### Searching over the pressure for a chosen lattice parameter a of Zr3HfS8 (I-42m)

At what pressure does Zr3HfS8 (I-42m) get a lattice parameter a of 6.238 Å, within 0.002 Å? Calculations with PBE in VASP 6.6.1 answer that. As for the grid, it covers 0, 0.5, 1 and 1.5 GPa and nothing in between, since no other settings could be run.

At 0.5 GPa, the first calculation comes out at 6.232 Å. So far the result is too low, and pressure usually shortens the lattice parameters. That points to 0 GPa, and running it gave 6.243 Å. The search ends without a match. Results for 0 GPa and 0.5 GPa bracket 6.238 Å, yet both miss the tolerance. Of the two, 0 GPa is closer (6.243 Å). A linear estimate puts the target at about 0.23 GPa.